## Search among crystals of space group I4/m for a target density

The density was to come to 2.864 g/cm³, within 0.300 g/cm³, for one of 11 crystals of space group I4/m. The candidates were calculated singly with PBE in VASP 6.6.1.

Known values of the mean atomic mass for the candidates were as follows:

```
candidate  mean atomic mass (u)
CdS5                       45.5
AlO4                       18.2
ZnC4                       22.7
Mg2S                       26.9
Hf4C                      145.2
ScAl4                      30.6
Si4Ge                      37.0
TaH4                       37.0
Cd4Te                     115.4
La2NbO5                    56.3
SiF5                       20.5
```

Among crystals of space group I4/m, earlier results had shown that the density was mostly higher where the mean atomic mass was higher. The candidates were picked with this in mind.

The first candidate was Mg2S, with a density of 2.217 g/cm³. The value was below the target. A higher mean atomic mass was needed, and Si4Ge, at 37.0 u, gave 3.846 g/cm³. A linear estimate from the last two results pointed to a mean atomic mass of about 30.9 u. The nearest remaining candidate was ScAl4 (30.6 u), which gave 2.873 g/cm³. This crystal met the target within the tolerance, so the search ended here.